For ZnHgPI (Pmm2), the biaxial strain in the (001) plane is varied until the mean nearest-neighbour distance equals 2.4673 Å within 0.0020 Å. Each run uses PET-OMAD-S in UPET 0.3.1. Runs are possible only at the following settings: -2, -1, 0, +1 and +2 %.

The search starts at +2 %, which gives 2.4779 Å. +1 % is chosen next because the value so far is too high and stretching a crystal usually moves its atoms apart. It gives 2.4686 Å. This is within the tolerance of the target, and the search stops after two runs.